Which of the 9 crystals of space group C2/m reaches a Debye temperature of 282.3 K, within 10.0 K? We answer this by calculating candidates one at a time with SevenNet-l3i5 in SevenNet 0.13.0.

We start from the volume per atom of each candidate, which earlier calculations provide:

```
candidate	volume per atom (Å³)
Ca2ZrTeO6	13.9
Ca2HfTeO6	13.7
NaAu7O4	18.0
CdAuP3	20.6
Zr2Ti3N5	10.7
Mg2TiGeO6	9.7
Hf5MnAs4	18.3
Cu2AgIr	14.2
Ca2TiTeO6	12.8
```

Earlier results for crystals of space group C2/m show that those with a larger volume per atom mostly have a lower Debye temperature. We use this to guide the choice of candidates.

A first run for Ca2HfTeO6 yields 462.1 K.

The target lies lower, so we went to a crystal with a larger volume per atom: NaAu7O4, at 18.0 Å³, which gives 104.7 K.

Since the value is too low, we picked Cu2AgIr, which has a smaller volume per atom of 14.2 Å³. The result is 276.4 K.

That matches the target of 282.3 K within the tolerance, and the search ends after three runs.